# Setting the in-plane stress of Al6GaSb2As5 (R3m) by adjusting the biaxial strain in the (0001) plane

Problem: at which biaxial strain in the (0001) plane does the in-plane stress of Al6GaSb2As5 (R3m) reach -2.3 GPa, within 0.2 GPa? I answer this with PET-OMat-S calculations in UPET. Only the following settings can be computed: -1.6, -0.8, +0.8 and +1.6 %.

The first run, at -0.8 %, gives -1.1 GPa.

The result is too high. I know that more stretching needs more tensile stress, so the next setting is -1.6 %. It gives -2.2 GPa. I am now within the tolerance of the target and stop after two runs.